At which share of Pt replaced by Pd does the mean nearest-neighbour distance of PtSi (Pnma) reach 2.4203 Å, within 0.0005 Å? Calculations with r2SCAN in the unnamed code answer this. Results can be obtained at 0, 25, 50, 75 and 100 % only.

A first calculation at 100 % yields 2.4362 Å. At the extreme setting of the first run, the value is too high. This leaves settings on one side only. The search moves to 50 %. It gives 2.4219 Å. The step helped but did not reach the target. A further step to 25 % gives 2.4192 Å. The target 2.4203 Å is bracketed by two neighbouring settings, 25 % and 50 %. Both results lie outside the tolerance. So no setting is found. The closest is 25 %, which gives 2.4192 Å. Linear interpolation suggests about 35 %.